We calculate the formation energy of 11 crystals of space group Pmmm that contain silicon one by one with PBEsol in GPAW 26.7.0 until one reaches −0.42 eV/atom within 0.01 eV/atom.

Earlier calculations provide the volume per atom of each candidate, listed below.

\begin{tabular}{lr}
\hline
candidate & volume per atom (Å³) \\
\hline
HfTi5Si6 & 14.67 \\
SiGe2SnO8 & 9.75 \\
ZrVSi2 & 15.09 \\
KLaSi4 & 24.39 \\
Ti3TaSi4 & 14.53 \\
SiGeSn2Te8 & 31.65 \\
TiIrSi2 & 13.53 \\
RbLaSi4 & 25.99 \\
Zr2HfTaSi4 & 16.87 \\
TaVSi2 & 14.14 \\
ZrTi2MoSi4 & 15.04 \\
\hline
\end{tabular}

For crystals of space group Pmmm that contain silicon, earlier results show that the formation energy mostly rises with the volume per atom, with a larger volume per atom giving a higher formation energy. This steers the search.

The first candidate is HfTi5Si6, and its formation energy comes out at −0.59 eV/atom.

We are below the target and move to a larger volume per atom: ZrVSi2, at 15.09 Å³, yields −0.42 eV/atom.

This crystal meets the criterion, and the search closes.